## Searching crystals of space group P3m1 for a target density

Search over 11 crystals of space group P3m1 for a density of 4.117 g/cm³ within 0.100 g/cm³. Method: GFN1-xTB in tblite, one candidate per run. Each candidate's mean atomic mass is known beforehand and given below.

```
candidate   mean atomic mass (u)
Si2Ge4SnPb                  84.1
W2Mo2Se7S                   95.4
Ge15Sn                      75.5
Ga6SbAs5                    76.2
NbWMo2Se8                   91.7
GaAlAs2                     61.6
Al6SbAs5                    54.9
Ga2In2SbN3                  66.6
W2MoSe2S4                   83.3
In6SbAs5                    98.8
Ga3In3AsP5                  65.3
```

In earlier results for crystals of space group P3m1, mean atomic masses and densities mostly rise together, a higher mean atomic mass going with a higher density. This guides the choice.

For Ga6SbAs5, tried first, the density comes out at 5.081 g/cm³. To come down, the search turns to a lower mean atomic mass: Ga2In2SbN3 (mean atomic mass 66.6 u) yields 6.732 g/cm³. The result for Ga2In2SbN3 moved away from the target, against the rule of thumb, so mean atomic mass is not all that counts. The search continues. To come down, the search turns to a lower mean atomic mass: Al6SbAs5 (mean atomic mass 54.9 u) yields 4.093 g/cm³. So this crystal is the one sought.